Target density in crystals of space group Cm

This search looks for a density of 6.234 g/cm³, within 0.200 g/cm³, among 11 crystals of space group Cm. Each candidate is calculated in turn, using PBE in VASP. Candidates and their known mean atomic mass:

| candidate | mean atomic mass (u) |
|---|---|
| Ni3Sn3Sb | 93.4 |
| La3ScO6 | 55.8 |
| AlIn3BP5 | 53.7 |
| Ta2SbPS2 | 96.5 |
| HfGeN2O | 59.0 |
| GaIn3Sb2As2 | 100.9 |
| MgCoGe2N4 | 35.6 |
| Ba4Zn2Bi3Sb | 142.9 |
| TaNbAl2O8 | 38.0 |
| Si2Ge | 42.9 |
| CdCo2O3 | 46.4 |

The choice follows a trend seen in earlier results for crystals of space group Cm. When the mean atomic mass is higher, the density is mostly higher too.

We start with Si2Ge. It gives 3.329 g/cm³. Too low. We pick a candidate with a higher mean atomic mass, GaIn3Sb2As2 (100.9 u). The result is 5.337 g/cm³. This is too low. So a crystal with a higher mean atomic mass is next: Ba4Zn2Bi3Sb, with 142.9 u. It gives 6.194 g/cm³. This crystal meets the target of 6.234 g/cm³. The search ends here.